The aim is to find the share of La replaced by Y that brings the density of LaAlO3 (cubic perovskite) to 6.495 g/cm³, to within 0.050 g/cm³. Each run is a calculation with PBEsol in VASP 6.6.1. Calculations are available only at 0, 25, 50, 75 and 100 %.

The calculation at 25 %, the first in the series, gives 6.352 g/cm³.

The value is too low, and a single run does not tell which direction to take, so a second run follows at 50 %, giving 6.071 g/cm³.

The direction was wrong, so the search turns around to 0 %. It gives 6.622 g/cm³.

The search ends without a match. Between 0 % and 25 %, two adjacent settings, the result crosses the target of 6.495 g/cm³, although neither comes within the tolerance. Of the two, 0 % comes closest with 6.622 g/cm³. Interpolating linearly gives a setting of about 12 %.